# Searching crystals of space group R3m for a given mean nearest-neighbour distance

This page records a search among 12 crystals of space group R3m for a mean nearest-neighbour distance of 2.72 Å (tolerance 0.02 Å). Each candidate was calculated individually with r2SCAN as implemented in VASP. The mean atomic mass is available for all candidates and is tabulated here.

| candidate | mean atomic mass (u) |
|---|---|
| Al4InAs4N | 53.64 |
| GaIn4As5 | 90.36 |
| Cd3PbSe4 | 107.54 |
| BeHg2PbTe4 | 140.97 |
| Al5AsP3N | 31.68 |
| Fe3PO7 | 28.23 |
| HfVCN | 63.86 |
| Ni2PdRu2Si10 | 47.12 |
| Cd4HgS5 | 81.05 |
| PbZrO3 | 69.28 |
| K2SeBr3Cl3 | 55.91 |
| V6Bi3Sb | 105.44 |

In earlier results for crystals of space group R3m, crystals with a higher mean atomic mass have mostly shown a larger mean nearest-neighbour distance. This observation is used to choose among the candidates.

Starting with Cd4HgS5, the result is 2.55 Å. To raise the result, a candidate with a higher mean atomic mass is needed. V6Bi3Sb, at 105.44 u, gives 2.68 Å. The last two results define a straight line. It reaches the target at a mean atomic mass of about 112.94 u. Among those left, Cd3PbSe4 is closest, at 107.54 u, and gives 2.69 Å. The next candidate is BeHg2PbTe4, selected for its higher mean atomic mass of 140.97 u, since the previous value was too low. Its result is 2.74 Å. This is the crystal that was looked for, and the search concludes after four runs.